Adjustment of pressure to reach a prescribed density for Si5Ge3PbC3 (P3m1)

The pressure at which the density of Si5Ge3PbC3 (P3m1) reaches 5.69 g/cm³ within 0.04 g/cm³ is sought. It is determined by rev-vdW-DF2 calculations with VASP 6.6.1. Calculations can be carried out only at 0, 4, 8 and 16 GPa.

The first run, at 0 GPa, gives 5.21 g/cm³.

It is known that pressure raises the density. With the current value too low, 4 GPa was therefore chosen next, and 5.50 g/cm³ was obtained.

The linear estimate based on the last two runs is 6.6 GPa. Taking the nearest available setting, 8 GPa, yields 5.69 g/cm³.

Since the target is reached within the tolerance, the search is complete.